At which share of P replaced by As does MoP (WC type) have a lattice parameter a of 3.268 Å, within 0.006 Å? Calculations with SevenNet-l3i5 in SevenNet provide the answer. It is worth keeping in mind that the runs are limited to a fixed set of settings, namely 0, 33.3, 66.7 and 100 %.

Our first run is at 66.7 %. It gives 3.313 Å.

The result is too high, but from one point we cannot yet see the direction. A second run at 100 % gives 3.333 Å.

The last step went the wrong way, so the next run is at 33.3 %, on the other side. It gives 3.280 Å.

The direction is right, but the target has not been reached. The next run, at 0 %, yields 3.249 Å.

Since 0 % and 33.3 % are adjacent settings and the target of 3.268 Å lies between their results, the search cannot be refined any further. Neither result is within the tolerance. We report 33.3 % as the closer one, with 3.280 Å. Drawing a straight line between the two results, the target would be reached at about 20 %.